Among 12 crystals that contain nickel, one with a formation energy of −0.51 eV/atom, within 0.03 eV/atom, is to be found. Candidates are calculated one by one with r2SCAN in VASP. The table below lists the mean nearest-neighbour distance for each candidate, taken from earlier calculations.

```
candidate   structure  mean nearest-neighbour distance (Å)
Nb3Ni4         I4/mmm                                2.582
CoNiPtSi3        Pmm2                                2.320
LaNi5          P6/mmm                                2.507
In3Ni2Cu         Cmmm                                2.617
Zn2Ni5Cu       I4/mmm                                2.496
MnFe2NiPt2     P4/mmm                                2.599
NiTe        NiAs type                                2.651
HfCoNiSi2        Cmme                                2.350
HfNi4As2     P4_2/mnm                                2.391
SrNiWPbO6       F-43m                                2.110
NiCu5Sn2         Amm2                                2.577
Ni3RuSi4           Pm                                2.305
```

Among crystals that contain nickel, a larger mean nearest-neighbour distance mostly goes with a higher formation energy, according to earlier results. This helps us choose the next candidate.

For the first candidate, HfCoNiSi2, we obtain a formation energy of −0.74 eV/atom.

The result is below the target. The next candidate should have a larger mean nearest-neighbour distance, so we take HfNi4As2 (2.391 Å) and obtain −0.52 eV/atom.

That matches the target of −0.51 eV/atom, and the search is complete.